Runs with PBEsol in VASP were made to find the pressure at which Zr9Pd11 (I4/m) had a density of 9.594 g/cm³, within 0.040 g/cm³. The workflow allowed runs at 0, 4, 8 and 16 GPa and at no other settings.

The search began at 0 GPa, which gave 9.227 g/cm³. The run left the value too low. As pressure raises the density, the setting was moved to 4 GPa, and the result was 9.461 g/cm³. A linear estimate from the last two runs put the target at about 6.3 GPa, so the next run was made at the nearest available setting, 8 GPa. It gave 9.676 g/cm³. The search ended without a setting that met the tolerance. The target of 9.594 g/cm³ lay between the results for the neighbouring settings 4 GPa and 8 GPa, but neither was close enough. The closer of the two was 8 GPa, with 9.676 g/cm³. A straight line between the two results reached the target at about 6.5 GPa.